### Picking one of the crystals that contain indium by its band gap

Among 11 crystals that contain indium, which one reaches a band gap of 2.3 eV, within 0.1 eV? We calculate the band gap with PBE in Quantum ESPRESSO 7.5, candidate by candidate. These calculations use structures that were relaxed with PBEsol. The mean atomic mass is available for all candidates:

| candidate | structure | mean atomic mass (u) |
|---|---|---|
| LaScIn2O6 | P-6m2 | 51 |
| InAu2 | P6_3/mmc | 170 |
| Zn3In2 | R-3m | 85 |
| Nb6InSn | Pm-3 | 99 |
| In3AsPN | P3m1 | 77 |
| AlIn2SbP2 | Imm2 | 73 |
| AlGa2InO6 | P-3m1 | 38 |
| YSc3Ga3In2Sb9 | P31m | 98 |
| Al2GaIn3N6 | P3m1 | 46 |
| Al2GaInSb2As2 | Pm | 79 |
| Al2GaIn4P7 | R3m | 57 |

Earlier results for crystals that contain indium show a trend. Those with a higher mean atomic mass mostly have a smaller band gap. We use this to guide the choice.

Starting with LaScIn2O6, we obtain 1.2 eV. The last result is too low. So the next candidate has a lower mean atomic mass: AlGa2InO6, at 38 u. It gives 2.3 eV. So AlGa2InO6 is the answer: it gives 2.3 eV. The search used two runs.